### Screening crystals of space group R3m by band gap

Among 8 crystals of space group R3m, we seek one whose band gap is 2.3 eV within 0.1 eV, calculating candidates one by one with PBEsol0 in VASP 6.6.1. Before these calculations, the structures were relaxed using r2SCAN. The mean atomic mass is already known for every candidate and is listed in the following table.

```
candidate	mean atomic mass (u)
CdPbTeSe	131.5
AlIn4P5	64.1
AlIn4N5	55.6
AlCuSe2	62.1
AlB4P4N	20.8
MgHgTeSe	107.9
AlGa3TlP5	59.5
ZnS	48.7
```

Among crystals of space group R3m, a higher mean atomic mass has generally gone together with a smaller band gap in earlier results. The search makes use of this.

For AlB4P4N, the first crystal calculated, the band gap is 2.5 eV. Being too high, the result points towards a higher mean atomic mass. The choice falls on ZnS (48.7 u), which gives 3.9 eV. Against expectation, ZnS lies further from the target than before, which shows that the mean atomic mass alone does not decide the outcome. We proceed with the search. As the result exceeds the target, the next candidate should have a higher mean atomic mass. MgHgTeSe, with 107.9 u, yields 1.3 eV. The next candidate, AlIn4P5, has a lower mean atomic mass, namely 64.1 u, since the last result was too low. Its value is 2.3 eV. This is the crystal that was looked for, and no further candidates need be examined.